This page records a search among 9 crystals of four elements for a bulk modulus of 50.82 GPa (tolerance 5.00 GPa). Each candidate was calculated individually with PET-OMAD-S as implemented in UPET.

The table below gives, for each candidate, the volume per atom obtained in earlier calculations.

```
candidate           volume per atom (Å³)
In5SbAs2P2 (R3m)                   28.24
Al3AsPN (P3m1)                     17.52
Sc3GaIn2N6 (C2/m)                  11.40
Li2Nb3TeS6 (Amm2)                  19.19
Ga6AsPN4 (P3m1)                    14.25
CaZnAsF (P4/nmm)                   16.90
VWSi3Ge (Amm2)                     13.37
Y3ScNi4Bi4 (P-43m)                 21.25
Cu2BiSbS4 (Pmn2_1)                 20.56
```

For crystals of four elements, earlier results indicate that the bulk modulus is mostly lower where the volume per atom is larger. The choice of candidates follows this tendency.

Starting with Al3AsPN, the result is 90.70 GPa.

The value lies above the target. Y3ScNi4Bi4, whose volume per atom is larger at 21.25 Å³, is therefore calculated next and gives 85.95 GPa.

As the result exceeds the target, the search moves to a larger volume per atom. The next candidate, In5SbAs2P2 (28.24 Å³), yields 53.69 GPa.

This is the crystal that was looked for, and the search concludes after three runs.